**Picking a crystal by its density: a look at crystals of space group I4/mmm that contain carbon**

The search is for one of 8 crystals of space group I4/mmm that contain carbon with a density of 3.9 g/cm³, give or take 0.1 g/cm³. Each candidate is calculated in turn with LDA in the unnamed code.

The mean atomic mass of every candidate is already known:

| candidate | mean atomic mass (u) |
|---|---|
| SrC2 | 37 |
| Sc2BC2 | 25 |
| YNi2B2C | 40 |
| CdC2 | 45 |
| CaC2 | 21 |
| PbC2 | 77 |
| ZnC2 | 30 |
| SnC2 | 48 |

Past results for crystals of space group I4/mmm that contain carbon point the way, since a higher mean atomic mass in these crystals has mostly come with a higher density. First up is YNi2B2C, and its density is 6.5 g/cm³. The result is above the target, so we turn to a crystal with a lower mean atomic mass, namely CaC2 (21 u), which gives 2.4 g/cm³. The last two results, joined by a straight line, reach the target at a mean atomic mass of about 28 u. Among the remaining crystals, ZnC2 is nearest with 30 u, giving 3.9 g/cm³. That matches the target of 3.9 g/cm³, so this crystal is the one the search was after.